This entry determines, by calculations with WC in ABINIT 10.8.3, the biaxial strain in the (0001) plane that brings the Fermi velocity of PdTe2 (CdI2 type) to 7.037 ×10⁵ m/s within 0.020 ×10⁵ m/s. Structural relaxation had been carried out earlier with PBEsol. Calculations are available at the following settings only: -3, -2, -1 and 0 %.

The search begins at -1 %, which gives 6.805 ×10⁵ m/s. The value falls short of the target. As one run does not reveal the direction, 0 % is tried next, giving 6.691 ×10⁵ m/s. A linear estimate from the last two results places the target near -3.0 %. The closest setting that can be used is -3 %, which yields 7.049 ×10⁵ m/s. This falls within the tolerance of the target, so the search ends.